The question is which of 13 crystals of space group Cm has a shear modulus of 147.65 GPa, within 5.00 GPa. The shear modulus is calculated for one candidate at a time with PET-OMat-S in UPET.

From earlier calculations, the volume per atom of each candidate is already known:

| candidate | volume per atom (Å³) |
|---|---|
| Cd4Te2SeS | 32.0 |
| Si5GePb2 | 25.3 |
| Al4AsP3 | 21.5 |
| VW3Si7Ge | 13.7 |
| VW4Si7Ge3 | 14.0 |
| ScAl3Ga2N6 | 11.6 |
| BiSbTe2Se | 34.5 |
| KBaAl2Au2 | 26.9 |
| Al3Ga2InAs2P4 | 22.6 |
| Al3Ga3Sb4As2 | 27.8 |
| Fe3CoNiPd | 12.2 |
| TiTa5C2N4 | 11.6 |
| Co3Rh2Ir | 12.7 |

The choice of candidates is guided by earlier results for crystals of space group Cm, in which a larger volume per atom has mostly gone together with a lower shear modulus. For the first candidate, BiSbTe2Se, the calculated shear modulus is 6.06 GPa. That is too low, so the next candidate should have a volume per atom that is smaller: VW3Si7Ge, with 13.7 Å³. It gives 149.27 GPa. This crystal fits the requirement, so no further candidates need to be checked.